Finding the pressure at which SiC (P3m1) reaches a target density

For SiC (P3m1), which pressure brings the density to 3.367 g/cm³, within 0.009 g/cm³? We calculate it with Tersoff, using LAMMPS. The settings we can actually compute are 0, 5, 10 and 15 GPa, and no others.

Run one, at 10 GPa: 3.439 g/cm³. The value so far is too high. Since pressure raises the density, the next setting to try is 0 GPa, and it gives 3.301 g/cm³. From the last two runs, a straight line gives about 4.8 GPa. Closest available is 5 GPa, which gives 3.372 g/cm³. That is within the tolerance, so the search stops here.